To find the crystal among 10 crystals that contain phosphorus whose effective hole mass is 0.187 mₑ, within 0.010 mₑ, the candidates were calculated one by one with VASP at the HSE06 level. The following table summarises the band gap of each candidate as known from earlier calculations.

```
candidate       structure  band gap (eV)
B4SbP3              I-42m           1.66
ZnSnAsP        I2_12_12_1           1.18
Ba4BiPO              I4mm           1.15
B4AsP3              I-42m           1.91
Be2GeSnP4             I-4           1.64
CaMg2AsP             P3m1           2.02
Ca2SiSnP4             I-4           2.14
CdP2               Pna2_1           2.13
ZnSiAsP        I2_12_12_1           1.87
Al3Ga3Sb2As3P          Cm           1.54
```

For crystals that contain phosphorus, earlier results indicate that a larger band gap usually goes together with a larger effective hole mass. This helped in deciding which candidate to try. The first calculation was done for B4AsP3, and the result is 0.265 mₑ. The result is too high, which points to a smaller band gap. The next candidate is therefore B4SbP3, with a band gap of 1.66 eV, and it gives 0.272 mₑ. The value for B4SbP3 moved away from the target instead of toward it, so the band gap is not the whole story, and further candidates were tried. Since the result is too high, I chose a crystal with a smaller band gap next, namely Al3Ga3Sb2As3P (1.54 eV), and it gives 0.193 mₑ. As this falls within the allowed deviation from 0.187 mₑ, this crystal is the one that was sought, and the search stopped here.